**Protocol: the share of Ru replaced by Co needed for a target longitudinal speed of sound of AlRu (CsCl type)**

Aim: the share of Ru replaced by Co that brings the longitudinal speed of sound of AlRu (CsCl type) to 7.32 km/s, within 0.01 km/s. Method: PBE in the unnamed plane-wave code. My calculations are restricted to the settings 0, 25, 50, 75 and 100 %, so I cannot evaluate any value in between.

The first run, at 0 %, gives 6.64 km/s. The first run, at the extreme end of the available settings, gave a result that was too low, so only the settings on one side of it remain. I continue with 25 %, which gives 6.74 km/s. The direction was right, but the step too short. At 50 %, further on, the result is 7.02 km/s. The linear estimate from the last two runs is about 77 %. The closest setting is 75 %. It gives 7.29 km/s. The last change was correct in direction but insufficient. The run at 100 % gives 7.32 km/s. With this the target is met, and I close the search after five runs.